## Finding a target band gap among crystals of three elements

Among 10 crystals of three elements, I searched for one with a band gap within 0.200 eV of 0.918 eV, calculating the candidates one at a time with GLLB-SC in GPAW 26.7.0. For the structures I relied on a prior relaxation with PBE. Below, each candidate is listed with its known mean atomic mass.

```json
[
  {"candidate": "Zr3PtS8", "structure": "R-3m", "mean atomic mass (u)": 60.44},
  {"candidate": "B3SbAs2", "structure": "Imm2", "mean atomic mass (u)": 50.67},
  {"candidate": "NaAlO2", "structure": "Fd-3m", "mean atomic mass (u)": 20.49},
  {"candidate": "MgZn5S6", "structure": "Cm", "mean atomic mass (u)": 45.30},
  {"candidate": "CsGaS2", "structure": "C2/c", "mean atomic mass (u)": 66.69},
  {"candidate": "Zn4HgTe5", "structure": "Imm2", "mean atomic mass (u)": 110.01},
  {"candidate": "ScGaO3", "structure": "R-3", "mean atomic mass (u)": 32.54},
  {"candidate": "Ge3Sn2Te5", "structure": "C2/m", "mean atomic mass (u)": 109.33},
  {"candidate": "Zn2SeS", "structure": "P6_3mc", "mean atomic mass (u)": 60.45},
  {"candidate": "Al2GaN3", "structure": "P6_3mc", "mean atomic mass (u)": 27.62}
]
```

I relied on a trend seen in earlier results for crystals of three elements: where the mean atomic mass is higher, the band gap mostly falls.

The first candidate is NaAlO2, and its band gap comes out as 5.616 eV. Too high, so I looked for a higher mean atomic mass and took CsGaS2 (66.69 u). The result is 5.497 eV. The result lies above the target, so the next candidate was Zn4HgTe5, with a higher mean atomic mass of 110.01 u. Its result is 1.042 eV. So this is the crystal that the search was meant to find, reached after three runs.